### Determination of the biaxial strain in the (0001) plane at which Mo2TeSeS2 (P3m1) reaches a specified band gap

The question addressed here is what biaxial strain in the (0001) plane gives Mo2TeSeS2 (P3m1) a band gap of 0.427 eV, within 0.005 eV. It is answered by a sequence of rev-vdW-DF2 calculations in VASP. Calculations are available only at the following settings: -3, -2, -1 and 0 %.

At 0 %, the initial calculation yields 0.361 eV.

At the extreme setting used first, the value was too low. This leaves only the settings on one side to be tried. The run at -2 % gives 0.430 eV.

This value meets the target of 0.427 eV within the tolerance, which concludes the search.

If the runs are interpolated, a value of precisely 0.427 eV corresponds to a setting of approximately -1.91 %.